MgS (rock salt): finding the pressure that gives the wanted band gap

To find the pressure at which the band gap of MgS (rock salt) comes to 4.39 eV, give or take 0.01 eV, I did a series of G0W0@LDA runs in ABINIT. Structure relaxation was done earlier with PBEsol, and I kept those structures here. Runs are possible at 0, 3, 6, 9 and 12 GPa and at no other settings.

Starting at 0 GPa, I get 4.32 eV.

Since the starting setting was already an extreme one and the result was too low, I could only move in one direction. The next run, with 3 GPa, gives 4.39 eV. This meets the target of 4.39 eV within the tolerance, and I stopped after two runs.